This section looks for one among 13 crystals that contain zinc with a band gap of 1.90 eV, within 0.10 eV. Candidates are calculated one at a time with HSE06@PBE in GPAW. The crystal structures had been relaxed with PBE before these calculations.

The following table gives the mean atomic mass of every candidate. This property is known in advance.

<table>
<tr><th>candidate</th><th>mean atomic mass (u)</th></tr>
<tr><td>ZnCdF4 (I4_1/amd)</td><td>42</td></tr>
<tr><td>ZnCd2SnO4 (Pmm2)</td><td>59</td></tr>
<tr><td>Zn6Se5S (Cm)</td><td>68</td></tr>
<tr><td>MgZn2CdTe4 (Pm)</td><td>97</td></tr>
<tr><td>ZnBe2Cd4HgSe8 (Cm)</td><td>85</td></tr>
<tr><td>CaZn3Cd2O6 (P3m1)</td><td>46</td></tr>
<tr><td>ZnSO4 (Pnma)</td><td>27</td></tr>
<tr><td>MgZn3Sn2Se3S3 (P31m)</td><td>66</td></tr>
<tr><td>ZnGa2S4 (I-4)</td><td>48</td></tr>
<tr><td>K4ZnBiAs (R3m)</td><td>72</td></tr>
<tr><td>Mg4Zn4Te5Se3 (Pm)</td><td>77</td></tr>
<tr><td>K2ZrZnSe4 (F-43m)</td><td>69</td></tr>
<tr><td>CdZnS2 (Pmn2_1)</td><td>60</td></tr>
</table>

For crystals that contain zinc, a higher mean atomic mass mostly goes with a smaller band gap. The search uses this as a guide.

The search begins with ZnCdF4, which gives 5.00 eV. The value is too high. So the search moves to a higher mean atomic mass. The next candidate is ZnBe2Cd4HgSe8 (85 u), which gives 1.47 eV. By a linear estimate, the target needs a mean atomic mass of about 80 u. Among the remaining crystals, Mg4Zn4Te5Se3 is closest (77 u). It gives 1.96 eV. This crystal fits. Three runs were made in all.